Finding the biaxial strain in the (0001) plane that gives Sc2GaInO6 (R3) a chosen mean nearest-neighbour distance

The biaxial strain in the (0001) plane is varied until the mean nearest-neighbour distance of Sc2GaInO6 (R3), calculated with MACE-MPA-0 in MACE 0.3.16, lies within 0.001 Å of 2.059 Å. Calculations are available only at 0, +0.5, +1 and +1.5 %.

The first run, at 0 %, gives 2.041 Å.

So far the result is too low, and stretching a crystal usually moves its atoms apart. The search therefore continues with +1 %, giving 2.053 Å.

Through the last two results, a straight line meets the target at about +1.50 %, so the next run is at +1.5 %. It gives 2.059 Å.

That is close enough to 2.059 Å. The search needed three runs in all.